## Screening sulfur-doped crystals by change in volume per atom

We ask which of 13 sulfur-doped crystals has a change in volume per atom of 2.934 %, within 0.200 %. We compute the change in volume per atom for one candidate at a time with MACE-MPA-0+D3(BJ) in MACE.

For each candidate, the distance to the site's neighbours is known from previous calculations. These values are shown below.

```
candidate  crystal structure                     defect  mean distance to neighbours (Å)
AlGaPN                  P3m1  S-doped, cell of 36 atoms                            2.336
SrMg2N2                P-3m1  S-doped, cell of 30 atoms                            2.492
CsRbIBr               P4/mmm  S-doped, cell of 32 atoms                            3.354
Sr2IN                   R-3m  S-doped, cell of 28 atoms                            2.897
Sc5AlN6                 P2/m  S-doped, cell of 24 atoms                            2.379
MgWO4                   P2/c  S-doped, cell of 24 atoms                            2.230
GaIn3Se4                P3m1  S-doped, cell of 32 atoms                            2.545
GeO2                I4_1/amd  S-doped, cell of 30 atoms                            2.241
YSc2N3                  P2/m  S-doped, cell of 24 atoms                            2.474
AlInO3                   R32  S-doped, cell of 40 atoms                            2.273
MgZn4CdO6               P3m1  S-doped, cell of 36 atoms                            2.298
SiGe5N8                   Pm  S-doped, cell of 28 atoms                            2.193
ZrI2Cl2                 P2/c  S-doped, cell of 30 atoms                            2.453
```

In earlier results for sulfur-doped crystals, a larger distance to the site's neighbours usually accompanies a smaller change in volume per atom. Candidates are chosen with this in mind. Our first candidate, S-doped GaIn3Se4, yields -0.697 %. The value lies below the target, so we move to a smaller distance to the site's neighbours. S-doped SiGe5N8 has 2.193 Å and gives 3.942 %. Fitting a straight line to the last two results gives a distance to the site's neighbours of about 2.269 Å. Of the candidates left, S-doped AlInO3 lies closest with 2.273 Å. The calculation returns 3.044 %. With this result inside the tolerance, the search identifies this crystal and stops.